Which of these 11 crystals that contain silicon has a minimum direct gap of 3.0 eV, within 0.2 eV? Each candidate is calculated in turn, with GFN1-xTB in tblite.

From earlier calculations, the volume per atom is known for every candidate. It is listed below.

| candidate | structure | volume per atom (Å³) |
|---|---|---|
| Si3N4 | Fd-3m | 9.016 |
| Si2PbN4 | Cc | 12.370 |
| Si7SnC8 | Cm | 11.500 |
| HfSi7C8 | P3m1 | 11.894 |
| Si3N4 | P6_3/m | 11.326 |
| Si5SnC6 | Pm | 11.544 |
| Si4PbC5 | Cm | 12.200 |
| Si6PbC7 | I-4m2 | 11.981 |
| HfSi5Ge2C4 | Pmm2 | 15.090 |
| Si5Ge | I-4m2 | 22.347 |
| SiC3 | P3m1 | 8.255 |

Among crystals that contain silicon, earlier results link the two properties. When the volume per atom is larger, the minimum direct gap is mostly smaller. The choice follows this.

The search begins with HfSi7C8, whose minimum direct gap is 1.4 eV.

The value falls short. The choice moves to a smaller volume per atom: SiC3, at 8.255 Å³. It gives 3.1 eV.

This is the crystal that was sought.